My question here is simple: what biaxial strain in the (0001) plane brings the strain normal to the plane of YbMg2Sb2 (P-3m1) to -0.407 %, give or take 0.100 %? To find out, I ran PBEsol calculations in VASP. Only the following settings could be computed: -1.5, -0.75, +0.75 and +1.5 %.

I began with -1.5 %, which gives 1.062 %. So far the value was too high. It is well established that a crystal that is stretched in a plane usually gets thinner across it, so the next setting to try was -0.75 %, and it gave 0.551 %. A straight line through the last two runs reaches the target at about +0.66 %. The nearest setting available is +0.75 %, and it gives -0.452 %. This falls within the tolerance, and I stopped there.

Laid out in one place, and in the order in which they were made, the runs look like this.

```
strain (%)  normal strain (%)
-1.5                    1.062
-0.75                   0.551
0.75                   -0.452
```